The search covers 9 crystals that contain gallium, looking for a band gap of 0.211 eV within 0.030 eV. I calculated the band gap for one candidate at a time, with LDA in SIESTA. The crystal structures themselves had been relaxed beforehand with a different method, PBE+D3(BJ). What we did know from the start is the mean atomic mass of each crystal:

| candidate | mean atomic mass (u) |
|---|---|
| Ga6In6TeSe5S6 (P31m) | 76 |
| Ga8Se5S3 (Pm) | 66 |
| Ga2SeS (R3m) | 63 |
| GaGeSnSb3S8 (Pm) | 63 |
| Ga2TeSe (R3m) | 87 |
| Ga7InTe8 (P3m1) | 101 |
| Ga3In9TeSe9S2 (P31m) | 89 |
| Ga3InSe2S2 (P3m1) | 68 |
| Ga3AlN4 (Imm2) | 37 |

A helpful pattern from earlier work on crystals that contain gallium is that those with a higher mean atomic mass mostly have a smaller band gap. We can use that to decide which candidate to try. Starting with Ga3AlN4, the calculated band gap is 1.475 eV. Too high, so the next choice is a crystal whose mean atomic mass is higher. That is Ga2TeSe, at 87 u, and it comes out at 0.272 eV. Drawing a straight line through the last two points, the target should lie near a mean atomic mass of 90 u. The closest remaining candidate is Ga3In9TeSe9S2 at 89 u, which gives 0.217 eV. That is close enough to 0.211 eV, so the search stops with this crystal.